# Searching crystals that contain magnesium for a chosen effective electron mass

The task: find, among 8 crystals that contain magnesium, a crystal whose effective electron mass is 0.995 mₑ, within 0.007 mₑ. Each candidate gets its own optB88-vdW calculation in SIESTA. From earlier calculations, each candidate has the following minimum direct gap:

| candidate | structure | minimum direct gap (eV) |
|---|---|---|
| Mg5TeSe2S2 | I-4m2 | 2.18 |
| MgZn5O6 | R3 | 1.34 |
| MgZnO2 | P-4m2 | 2.06 |
| MgCdHF3 | Cmcm | 4.72 |
| MgGeO3 | C2/c | 2.88 |
| Mg2ZnO3 | P-3m1 | 3.13 |
| Mg2Zn3O5 | Imm2 | 1.61 |
| Mg2InCuS4 | I-42m | 1.14 |

For crystals that contain magnesium, earlier results link a larger minimum direct gap to a larger effective electron mass in most cases. We let this steer the search.

We start with MgGeO3, whose effective electron mass comes out at 0.363 mₑ.

That is too low, so we turn to a crystal with a larger minimum direct gap: MgCdHF3, with 4.72 eV. It gives 0.994 mₑ.

That value matches the target, 0.995 mₑ, and the search ends after two runs.